## Control of the minimum direct gap of KF (rock salt) by the biaxial strain in the (001) plane

For KF (rock salt), we search for the biaxial strain in the (001) plane that gives a minimum direct gap of 6.241 eV, within 0.010 eV, using PBEsol as implemented in GPAW. We compute this quantity only at -1, 0, +1 and +2 %.

A first calculation at +2 % gives 5.980 eV. Because the first run sits at an extreme setting and its value falls short of the target, every remaining candidate lies on one side. The next run uses 0 % and yields 6.170 eV. Drawing a straight line through the two latest results places the target at about −0.7 %. At the nearest setting, −1 %, we find 6.242 eV. This meets the target: −1 % gives 6.242 eV.